We want the pressure at which Zr8Mo4CN3 (P-3m1) has a lattice parameter a of 3.078 Å, within 0.004 Å. To find it, runs are made with PET-OMAD-S in UPET. A run may be requested at 0, 4, 8 and 16 GPa, but not at any other setting.

A first calculation at 0 GPa yields 3.161 Å. The value so far is too high. Since pressure usually shortens the lattice parameters, the next setting to try is 4 GPa, which gives 3.139 Å. A straight line through the last two runs reaches the target at about 15.1 GPa. The nearest available setting is 16 GPa, which gives 3.079 Å. At 16 GPa, with 3.079 Å, the target of 3.078 Å is met. This took three runs.

Below, the runs just described are listed in the order in which they took place.

```
pressure (GPa)  a (Å)
0               3.161
4               3.139
16              3.079
```